## Searching crystals of space group Pm-3m that contain sulfur for a target transverse speed of sound

Which of 11 crystals of space group Pm-3m that contain sulfur reaches a transverse speed of sound of 3.1 km/s, to within 0.1 km/s? Candidates are calculated in turn with PBEsol in GPAW 26.7.0.

Each candidate comes with a known mean atomic mass, listed here.

```
candidate	mean atomic mass (u)
MgSn3S4	64
Sn3PbS4	86
Ge4Te3S	88
Ge4SeS3	58
ZnSn3S4	69
CdSn3S4	75
Cd3PbS4	84
Ge4TeS3	64
Cd3SnS4	73
Ca4Se3S	54
Pb4SeS3	125
```

Earlier results for crystals of space group Pm-3m that contain sulfur show that those with a higher mean atomic mass mostly have a lower transverse speed of sound, and this guides the choice of candidates. Pb4SeS3 comes first and gives 2.0 km/s. The next candidate, CdSn3S4, has a lower mean atomic mass of 75 u, chosen because the last result was too low. Its result is 2.3 km/s. A value that is too low calls for a lower mean atomic mass, so Ca4Se3S, whose mean atomic mass is 54 u, is calculated next, giving 3.2 km/s. This crystal is the one sought, which ends the search after three runs.